Which of 10 crystals of space group P-6m2 that contain phosphorus has a density of 13.7 g/cm³, to within 0.2 g/cm³? Candidates are calculated one after another with r2SCAN in VASP 6.6.1.

The table below gives the known mean atomic mass for every candidate.

| candidate | mean atomic mass (u) |
|---|---|
| Lu4AsPSe3 | 116 |
| LiIr6P4 | 117 |
| Ba2TlPCl2 | 97 |
| Y4P2S3 | 57 |
| Y4AsPSe3 | 78 |
| AlCo6P4 | 46 |
| V4AsPC2 | 42 |
| Mg2PBr | 40 |
| Sc2InP3 | 50 |
| Sc2BeP2S | 32 |

Previous results for crystals of space group P-6m2 that contain phosphorus suggest that the density is mostly higher when the mean atomic mass is higher, and the candidates are chosen accordingly. The search begins with Sc2BeP2S, for which the calculated density is 2.5 g/cm³. This lies below the target. With its higher mean atomic mass of 117 u, LiIr6P4 is calculated next and gives 13.8 g/cm³. This is close enough to the target of 13.7 g/cm³, and the search concludes with this crystal after two runs.